This section determines the strain along [11-20] under uniaxial stress at which ZnS (wurtzite) attains a mean nearest-neighbour distance of 2.318 Å, with a tolerance of 0.001 Å. All runs use PBEsol in VASP. Runs are possible at -3.6, -2.4, -1.2 and 0 % and at no other setting.

Starting at 0 %, we obtain 2.320 Å.

The current value is too high. Since stretching a crystal usually moves its atoms apart, the setting should move accordingly. The next run uses −1.2 %. Its value is 2.314 Å.

The search therefore finds no suitable setting. The target of 2.318 Å lies between the results of the adjacent settings −1.2 % and 0 %. Both lie outside the tolerance. The closer one is 0 %, which yields 2.320 Å. Interpolating linearly between the two gives about −0.4 %.